The question addressed is at which isotropic strain the shortest interatomic distance of MgSe (rock salt) reaches 2.700 Å, within 0.005 Å. This is answered by PBEsol calculations in the unnamed plane-wave code. Calculations can be carried out only at the following settings: -2.5, -2, -1, -0.5, 0, +0.5, +1, +1.5, +2, +2.5 and +3 %.

A first run was made at −2.5 %, giving 2.657 Å. It is known that stretching the lattice lengthens the bonds. As the current value is too low, −0.5 % is chosen for the next run, and a value of 2.711 Å is obtained.

According to a straight line through the last two points, the target lies at about −0.91 %. A run at the nearest setting, −1 %, yielded 2.698 Å. The result lies within the tolerance of the target, and no further runs are made. In total, three runs were required.